Sought: the biaxial strain in the (0001) plane that gives IrSn (NiAs type) a volume per atom of 19.53 Å³, within 0.04 Å³. All runs were made with PBEsol in the unnamed plane-wave code. No settings other than -1.6, -0.8, 0, +0.8 and +1.6 % were considered in the calculations.

The value obtained in the first run, at 0 %, is 19.19 Å³. The next run used +1.6 %, which gave 19.55 Å³. This setting was chosen on the side indicated by physics, since stretching a crystal usually gives it more volume and the preceding value was too low. The deviation from the target is within the tolerance. The search was therefore closed.